## Identifying crystals that contain indium with a target band gap

Using CP2K 2026.2 at the LDA level, we calculate the band gap of 12 crystals that contain indium one at a time until a value of 0.4 eV, within 0.1 eV, is found. All structures had been optimised with PBEsol before the present calculations.

Each candidate is listed below together with its mean atomic mass, which is known beforehand.

```
candidate          mean atomic mass (u)
InCuO (Aem2)                      64.79
GaIn2BN4 (P3m1)                   45.78
InCo3O6 (R3)                      38.76
In2SbAs (P-4m2)                  106.58
Al2GaInN4 (P-42m)                 36.82
YSc4In2N7 (Cm)                    42.60
Sc3InO6 (Pc)                      34.57
Sc4GaInN6 (C2/m)                  37.37
In2CS (R3m)                       68.43
Al2InB3N6 (Cm)                    23.77
GaIn2AsP2 (P3m1)                  72.71
Sc2Zn2GaInO8 (Cm)                 38.09
```

Among crystals that contain indium, previous calculations show that a higher mean atomic mass generally accompanies a smaller band gap. The selection is informed by this correlation.

1. For the first candidate, InCuO, the calculated band gap is 0.0 eV.
2. Since the result lies below the target, the next candidate should have a lower mean atomic mass. The choice is YSc4In2N7 (42.60 u), giving 0.7 eV.
3. The last two results, joined by a straight line, point to a mean atomic mass of about 52.11 u. Among the candidates left, GaIn2BN4 is nearest, with 45.78 u, and gives 0.5 eV.

This crystal therefore meets the criterion of 0.4 eV, and the search concludes after three runs.